**Candidates for a given effective electron mass from crystals that contain bromine**

Among 14 crystals that contain bromine, which one has an effective electron mass of 0.145 mₑ? The tolerance is 0.010 mₑ. Candidates are calculated one after another with r2SCAN in VASP. Earlier calculations give the band gap for every candidate. The following table lists them.

\begin{tabular}{lrr}
\hline
candidate & structure & band gap (eV) \\
\hline
Cs3MgBr5 & I4/mcm & 4.569 \\
K3BrO & Pm-3m & 1.354 \\
SrBrF & P4/nmm & 5.835 \\
BaBrF & P4/nmm & 5.407 \\
RbPbBr3 & Pnma & 3.219 \\
Cs2SnBr6 & Fm-3m & 1.818 \\
CaLiBr3 & cubic perovskite & 3.695 \\
CsRbCd2Br6 & Fm-3m & 1.428 \\
InBr & Cmcm & 1.273 \\
Cs2MgPbBr6 & P4/mmm & 2.473 \\
Ca3BBr3N2 & R32 & 3.712 \\
Cs2SnPbBr4Cl2 & I4/mmm & 1.329 \\
CsGeIBr2 & Amm2 & 1.030 \\
CsCdBrCl2 & P4/mmm & 1.985 \\
\hline
\end{tabular}

The choice of candidates follows a trend seen in earlier results for crystals that contain bromine. In these, a larger band gap usually comes with a larger effective electron mass.

1. Candidate one is BaBrF. Its calculated effective electron mass is 0.521 mₑ.
2. The target is lower than this result. A candidate with a smaller band gap is therefore chosen. K3BrO, at 1.354 eV, gives 0.386 mₑ.
3. Too high, so we move to a smaller band gap. The candidate is CsGeIBr2, at 1.030 eV. The calculation yields 0.139 mₑ.

This crystal fulfils the target of 0.145 mₑ. The search is complete.